# Finding the pressure that gives ScInO3 (R3c) its wanted lattice parameter c

Calculations with PBEsol in CP2K tell us at which pressure the lattice parameter c of ScInO3 (R3c) equals 14.4360 Å within 0.0200 Å. Only the settings 0, 3, 6, 9 and 12 GPa are available for a run, and the search stays within them.

At 6 GPa, the first calculation yields 14.2066 Å. At this point the value is too low. The next run uses 3 GPa, because pressure usually shortens the lattice parameters, and it gives 14.3264 Å. From a straight line through the last two points, the target lies at about 0.3 GPa. The nearest setting, 0 GPa, gives 14.4495 Å. That is close enough to the target of 14.4360 Å, and the search ends here.